Locating a target maximum zone-centre phonon frequency without LO shift among crystals that contain nitrogen

Calculations with AM05 in SIESTA are made for one candidate at a time, to find which of 11 crystals that contain nitrogen has a maximum zone-centre phonon frequency without LO shift of 831.2 cm⁻¹ within 20.0 cm⁻¹. Earlier calculations give the following values of the mean nearest-neighbour distance for the candidates.

| candidate | mean nearest-neighbour distance (Å) |
|---|---|
| NbN (WC type) | 2.22 |
| SrGeN2 (P4/nmm) | 2.05 |
| TiHgN2 (P3m1) | 1.95 |
| BN (zinc blende) | 1.56 |
| Cd2NF (R-3m) | 2.38 |
| AlN (wurtzite) | 1.89 |
| TiNbN2 (C2/m) | 2.12 |
| Sc3InN (Pm-3m) | 2.40 |
| SrHfN2 (R-3m) | 2.34 |
| Li2GeN2 (I4/mmm) | 1.87 |
| ZnSiN2 (P3m1) | 1.78 |

It is known from earlier results for crystals that contain nitrogen that the maximum zone-centre phonon frequency without LO shift is mostly lower when the mean nearest-neighbour distance is larger. The search is directed accordingly.

For SrGeN2, taken first, the maximum zone-centre phonon frequency without LO shift is found to be 731.4 cm⁻¹. The value lies below the target. The next candidate, TiHgN2, has a smaller mean nearest-neighbour distance (1.95 Å) and yields 824.3 cm⁻¹. With this result, the search is concluded. This crystal meets the target.